### Locating the biaxial strain in the (001) plane that gives ZrHf3Ti2N6 (C2/m) a chosen strain normal to the plane

This brief seeks the biaxial strain in the (001) plane that brings the strain normal to the plane of ZrHf3Ti2N6 (C2/m) to 1.193 % within 0.100 %, using r2SCAN in the unnamed code. Runs can be performed only at -1.6, -0.8, +0.8 and +1.6 %.

The search starts at +0.8 %, which gives -0.600 %. -0.8 % is chosen next because the value is too low and a crystal that is stretched in a plane usually gets thinner across it. It gives 0.609 %. A linear estimate from the last two runs puts the target near -1.57 %. The closest setting available, -1.6 %, gives 1.219 %. The result is close enough to the target, and no further runs are needed.